We look among 13 crystals that contain chlorine for one with an effective electron mass of 0.45 mₑ, within 0.05 mₑ. The effective electron mass is calculated for one candidate at a time, with PBEsol in ABINIT 10.8.3.

Earlier calculations provide the following values of band gap.

\begin{tabular}{lr}
\hline
candidate & band gap (eV) \\
\hline
K3I2Cl (P-3m1) & 3.780 \\
Cs3Rb3IBr2Cl3 (Cmm2) & 4.066 \\
LiNbCl6 (R-3) & 2.109 \\
NaClO3 (P2\_1/m) & 5.090 \\
AgCl (rock salt) & 0.727 \\
Li3ICl2 (I4/mmm) & 4.432 \\
NaAgCl2 (R3m) & 1.950 \\
Li4H8Br3ClO4 (Pm) & 4.547 \\
Li4PCl (R-3m) & 0.638 \\
Ca3AsCl3 (Pm-3m) & 1.668 \\
Ag5BrCl4 (C2/m) & 0.645 \\
CsPbBrCl2 (P4/mmm) & 1.508 \\
LiAgCl2 (R-3m) & 2.447 \\
\hline
\end{tabular}

In earlier results for crystals that contain chlorine, a larger effective electron mass mostly comes with a larger band gap. Candidates are chosen with this in mind.

For K3I2Cl, the first candidate, the effective electron mass is 0.36 mₑ. Below the target, the search moves to a larger band gap and takes Cs3Rb3IBr2Cl3 (4.066 eV). This gives 0.32 mₑ. The value for Cs3Rb3IBr2Cl3 moved away from the target. Thus band gap is not the only factor. We go on. Since the value is too low, we try Li3ICl2. Its band gap of 4.432 eV is larger. The result is 0.43 mₑ. This crystal is the one sought, and the search stops.